Setting the pressure to get the target lattice parameter c for SnSb2Te4 (R-3m)

My goal was a lattice parameter c of 40.74 Å for SnSb2Te4 (R-3m), within 0.08 Å, by adjusting the pressure. I did the calculations in VASP 6.6.1 at the rev-vdW-DF2 level. Any run I do has to be at one of 0, 1.5, 3, 4.5 and 6 GPa, as no other settings are possible.

The first calculation was at 0 GPa. It came out at 41.43 Å. The last result was too high, and since pressure usually shortens the lattice parameters, 3 GPa was the sensible next setting. That run gave 40.32 Å. The last two runs, joined by a straight line, point to about 1.9 GPa. I went with 1.5 GPa, the closest I could do, which gave 40.76 Å. Close enough to the target, so I stopped here.